### Finding the shear strain between [100] and [001] that gives Al4SeC2S (I-4) a chosen minimum direct gap

The question is which shear strain between [100] and [001] brings the minimum direct gap of Al4SeC2S (I-4) to 1.84 eV, within 0.01 eV. Calculations with r2SCAN in the unnamed plane-wave code answer it. The set of possible settings is limited to 0, +1.8, +3.6 and +5.4 %.

The search starts at 0 %. The result is 1.87 eV. The first setting lay at the edge of the range. The resulting value was too high. The search could only continue in one direction. It continued with +1.8 %. The value there is 1.84 eV. This matches the target within the tolerance. The search ends here.